Which of the 9 crystals of two elements has a band gap of 3.2 eV? A result within 0.1 eV is accepted, and the band gap is obtained for each candidate separately from TPSS calculations in Quantum ESPRESSO. The calculations were performed on structures previously relaxed with r2SCAN. The search is guided by the mean atomic mass, which is known for each candidate and given in the table below.

| candidate | structure | mean atomic mass (u) |
|---|---|---|
| WP | zinc blende | 107.4 |
| K3P | P6_3/mmc | 37.1 |
| PtS | P4_2/mmc | 113.6 |
| BaH2 | fluorite | 46.4 |
| CaO2 | I4/mmm | 24.0 |
| SrS | rock salt | 59.8 |
| WP | rock salt | 107.4 |
| WO3 | Pbca | 58.0 |
| TaMo | I4_1/amd | 138.4 |

Among crystals of two elements, a higher mean atomic mass has mostly been found to go with a smaller band gap. The choice of candidates is guided accordingly. For PtS, taken first, the band gap comes out as 0.6 eV. As the result is too low, CaO2 is taken next, its mean atomic mass of 24.0 u being lower. The calculation gives 3.2 eV. This result is within the tolerance of the target, so the search among the crystals is complete.